Which of 9 crystals of space group Imm2 has an effective hole mass of 0.14 mₑ, within 0.01 mₑ? The effective hole mass is calculated with PBEsol+D3(BJ) in GPAW, one candidate at a time. Geometries were taken from a prior relaxation with PBEsol. The table lists the band gap of each candidate from earlier calculations.

| candidate | band gap (eV) |
|---|---|
| AlGa2AsP2 | 1.377 |
| AlGa2SbAs2 | 0.433 |
| AlGaInAs3 | 0.474 |
| AlGaInP3 | 1.428 |
| AlGaInN3 | 1.187 |
| GaIn4P5 | 0.706 |
| Cd3Te2Se | 0.469 |
| Ga2InAsP2 | 0.716 |
| Al3SbAsP | 1.007 |

Earlier data on crystals of space group Imm2 show that the effective hole mass is mostly larger where the band gap is larger. This holds for crystals of space group Imm2 and directs the search.

First, AlGaInAs3 is calculated: 0.09 mₑ. Too low, so the search moves to a larger band gap. GaIn4P5, with 0.706 eV, gives 0.14 mₑ. The crystal matches the target of 0.14 mₑ. The search ends after two runs.